Which biaxial strain in the (110) plane puts the mean nearest-neighbour distance of HgTe (zinc blende) at 2.796 Å, within 0.001 Å? Calculations with LDA in Quantum ESPRESSO settle it. Runs are only available at -3, -2, -1 and 0 %.

The first run, at −3 %, gives 2.767 Å. Stretching a crystal usually moves its atoms apart. With the current value too low, that points to −2 %, and the run there gives 2.775 Å. A straight line through the last two runs reaches the target at about +0.6 %. The nearest available setting is 0 %, which gives 2.796 Å. That meets the target of 2.796 Å within the tolerance, so no further runs are needed.